Screening sheets that contain selenium for a prescribed minimum direct gap

A crystal with a minimum direct gap of 1.094 eV, within 0.030 eV, is sought among 14 sheets that contain selenium. One candidate at a time is calculated with rVV10 in the unnamed plane-wave code. We list the mean nearest-neighbour distance of the candidates in the table below. The values are taken from earlier calculations.

```
candidate                    form  mean nearest-neighbour distance (Å)
SnBiSbSe4                2 layers                               2.9421
ScSiSe3              single layer                               2.4015
BiSbTeSe2    parallel, Se over Te                               2.9593
MoTeSe                   3 layers                               2.6327
GeSe                 single layer                               2.5808
Mo2SeS3              single layer                               2.4537
GaSe                     2 layers                               2.4951
CdSnSeS                  3 layers                               2.6410
PtSe2                    2 layers                               2.5614
Pt2Sn2Se5S3          single layer                               2.5410
W2Mo3Se7S3               2 layers                               2.5045
Ga2TeSe                  2 layers                               2.5498
Sc2TeSe2             single layer                               2.7249
Zr2Hf3SeS9               2 layers                               2.5788
```

The choice of candidates is guided by earlier results for sheets that contain selenium. In these, the minimum direct gap is mostly smaller when the mean nearest-neighbour distance is larger.

The first candidate is GeSe, with a minimum direct gap of 1.226 eV. The result is above the target. A larger mean nearest-neighbour distance is chosen next: CdSnSeS, with 2.6410 Å, which gives 0.642 eV. The result is below the target. A smaller mean nearest-neighbour distance is chosen next: MoTeSe, with 2.6327 Å, which gives 1.039 eV. The search ended without a match after three runs. Based on the results so far and the search rule, the sought crystal should have a mean nearest-neighbour distance between 2.5808 Å and 2.6327 Å. None of the untried candidates falls in this range. The closest result was that of MoTeSe, with 1.039 eV.